The question here is which of 11 crystals of space group P2 has a minimum direct gap of 4.17 eV to within 0.10 eV. We calculate the minimum direct gap candidate by candidate with PBE, using CP2K. The following table collects the formation energy for each candidate, as obtained in earlier calculations.

| candidate | formation energy (eV/atom) |
|---|---|
| Sc2TaNbO8 | -3.163 |
| TaAl2SbO8 | -2.387 |
| InCuW2O8 | -1.833 |
| GaCuW2O8 | -1.862 |
| WSiGeO6 | -2.025 |
| HfTi3O8 | -3.162 |
| TiSiO4 | -2.848 |
| HfSiGeSe6 | -0.337 |
| AlCuW2O8 | -2.105 |
| SiGeO4 | -2.080 |
| LaLuTa2O8 | -3.254 |

Earlier work on crystals of space group P2 shows that their formation energy and minimum direct gap mostly move in opposite directions: a higher formation energy tends to mean a smaller minimum direct gap. This informs our choice.

1. First in line is HfTi3O8. Its minimum direct gap is 2.67 eV.
2. Being below the target, this calls for a candidate with a lower formation energy. LaLuTa2O8, at -3.254 eV/atom, gives 4.22 eV.

That result lies within the tolerance, which makes this crystal the one sought. The search took two runs in total.